Which of 11 crystals of space group Fmm2 has a maximum zone-centre phonon frequency without LO shift of 255.56 cm⁻¹, within 20.00 cm⁻¹? To answer this, the maximum zone-centre phonon frequency without LO shift is calculated for one candidate at a time with MACE-MPA-0 in MACE.

Earlier calculations give the volume per atom of each candidate, as listed below.

| candidate | volume per atom (Å³) |
|---|---|
| TaNb7P8 | 15.496 |
| NbWMo3 | 16.201 |
| La3Eu3Ga2O10 | 14.263 |
| Fe3NiB2 | 8.966 |
| La3GeN3O2 | 14.894 |
| La3Lu3Ga2O10 | 14.241 |
| Ta3Si4Ge2 | 15.170 |
| CdRh2Pb3 | 22.011 |
| WSiGe | 14.368 |
| Ti2W2C3N | 10.308 |
| Y3GeN3O2 | 13.146 |

Among crystals of space group Fmm2, a larger volume per atom has mostly gone with a lower maximum zone-centre phonon frequency without LO shift in earlier results. The choice of candidate follows this.

The first candidate is Fe3NiB2, with a calculated maximum zone-centre phonon frequency without LO shift of 495.72 cm⁻¹. Since the result exceeds the target, the next candidate is La3Lu3Ga2O10, with a larger volume per atom of 14.241 Å³. Its result is 614.51 cm⁻¹. For La3Lu3Ga2O10, the result departs from the target instead of approaching it, so the volume per atom alone does not decide the outcome. The search goes on. A larger volume per atom is needed after this high result, and CdRh2Pb3, at 22.011 Å³, is calculated next, giving 136.81 cm⁻¹. Because the last result is too low, NbWMo3 is chosen next for its smaller volume per atom, 16.201 Å³. It yields 238.21 cm⁻¹. This crystal is therefore the one sought, and the search ends.